The task is set for Co2Pd (CdI2 type). At which strain along [0001] under uniaxial stress does its uniaxial stress come to 4.2 GPa, within 0.4 GPa? Calculations with PET-OMat-S in UPET are used to answer this. Only the settings -1.5, -0.75, +0.75 and +1.5 % are available for runs.

The search is started at +0.75 %. The result is 2.2 GPa. +1.5 % is chosen next. The reason is that the current value is too low and more stretching needs more tensile stress. The run at +1.5 % gives 4.2 GPa. This is within the tolerance, and the search ends.